## Tuning the band gap of ZnCd2HgO4 (P3m1) through the thickness of a film with (11-20) faces

The question addressed by these PBEsol calculations in VASP is at which thickness of a film with (11-20) faces the band gap of ZnCd2HgO4 (P3m1) equals 0.77 eV, within a tolerance of 0.04 eV. Only the settings 3.5, 5.2, 6.9 and 8.7 Å were available for the runs.

At 5.2 Å, the first calculation gives a value of 1.00 eV. To learn which way the value moves, a second run is made at 3.5 Å, since the result so far is too high. This run gives 1.30 eV. The result moved away from the target, and the search turns to 6.9 Å, on the opposite side, which yields 0.79 eV. That value is close enough to the target of 0.77 eV, and no further runs are needed.